This section determines the biaxial strain in the (0001) plane for which In7AsP6 (R3m) has a volume per atom of 26.35 Å³, with a tolerance of 0.04 Å³. The calculations were done with VASP 6.6.1 at the PBEsol level. Permitted settings for the runs: -0.8, 0, +0.8 and +1.6 %.

At −0.8 %, the calculated value is 25.50 Å³. Given that the present value is too low and that stretching a crystal usually gives it more volume, the appropriate next setting is 0 %. It gives 25.79 Å³.

A straight line through the last two runs reaches the target at about +1.54 %. The nearest available setting is +1.6 %, which gives 26.37 Å³. This meets the target: at +1.6 % the value is 26.37 Å³, after three runs in total.